Using the unnamed code with HSE06, runs at several values of the biaxial strain in the (001) plane are made until the minimum direct gap of ZnGa2CdCu2S6 (P1) is within 0.01 eV of 1.64 eV. Runs are available only at the following settings: -2.4, -1.2, 0, +1.2 and +2.4 %.

The first calculation is done at -2.4 % and comes out at 1.68 eV. Since the first value, taken at one end of the available settings, was too high, the remaining candidates all lie on a single side. Next comes 0 %, and it gives 1.64 eV. That falls within the tolerance, which completes the search in two runs.